The maximum zone-centre phonon frequency without LO shift of crystals that contain arsenic and the choice of one crystal to match a target

We searched among 9 crystals that contain arsenic for one with a maximum zone-centre phonon frequency without LO shift of 384.75 cm⁻¹, within 10.00 cm⁻¹, calculating the maximum zone-centre phonon frequency without LO shift of one candidate at a time with PET-OMat-S in UPET 0.3.1. The volume per atom of each candidate was already known from earlier calculations and is listed below.

| candidate | structure | volume per atom (Å³) |
|---|---|---|
| InAs | wurtzite | 29.7 |
| Li2Cd2AsN | R3m | 17.0 |
| AlGa2As3 | R3 | 23.7 |
| Cr2BiAsO6 | R3 | 12.6 |
| Al2GaAsN2 | I-4m2 | 14.5 |
| Li6AsN | P-6m2 | 12.5 |
| AlGa5Sb3As3 | R3 | 27.0 |
| In2AsP | I-42d | 28.0 |
| AlGaIn2AsP3 | Cm | 24.1 |

The choice was guided by earlier results for crystals that contain arsenic: among them, a larger volume per atom mostly came with a lower maximum zone-centre phonon frequency without LO shift.

1. For the first candidate, In2AsP, the calculation gave 300.24 cm⁻¹.
2. The value lay below the target, so the search moved to a smaller volume per atom. For AlGa2As3, with 23.7 Å³, the calculation gave 342.41 cm⁻¹.
3. The last value fell short of the target, so Li2Cd2AsN, with its smaller volume per atom of 17.0 Å³, was calculated next, giving 401.75 cm⁻¹.

The search was closed after three runs. Based on what had been computed and on the rule that steered the choice of candidates, a volume per atom between 17.0 Å³ and 23.7 Å³ was expected for the wanted crystal. No untried candidate fell between those bounds. The result nearest to the goal was 401.75 cm⁻¹, obtained for Li2Cd2AsN.